# Finding the biaxial strain in its plane that gives MoS2 (single layer) a chosen maximum zone-centre phonon frequency without LO shift

This page records a search for the biaxial strain in its plane at which the maximum zone-centre phonon frequency without LO shift of MoS2 (single layer) comes to 462.8 cm⁻¹, with a tolerance of 2.0 cm⁻¹. All runs use MACE-MPA-0 in MACE. We can run calculations at -1.2, 0, +1.2 and +2.4 % and at no other settings.

At 0 %, the first value obtained is 449.1 cm⁻¹. Too low, then, and with one run there is no telling which direction helps. A run at −1.2 % follows and yields 462.7 cm⁻¹. The result lies within the tolerance, which ends the search after two runs.